Finding the pressure that gives HfCd4SnO8 (P2/m) a set lattice parameter c

This section looks at the lattice parameter c of HfCd4SnO8 (P2/m). We look for the pressure where it equals 10.00 Å, within 0.01 Å. All runs use r2SCAN in VASP. Only the following settings are possible for the runs: 0, 2.5, 5 and 7.5 GPa.

At 7.5 GPa, the first run gives 9.84 Å. It is known that pressure usually shortens the lattice parameters. The current value is too low, so the next setting was 5 GPa. This run gave 9.92 Å. Fitting a straight line to the last two runs, we expect the target at about 2.5 GPa. We run at 2.5 GPa, as close as we can get. The result is 10.00 Å. This is within the tolerance, and the search is finished.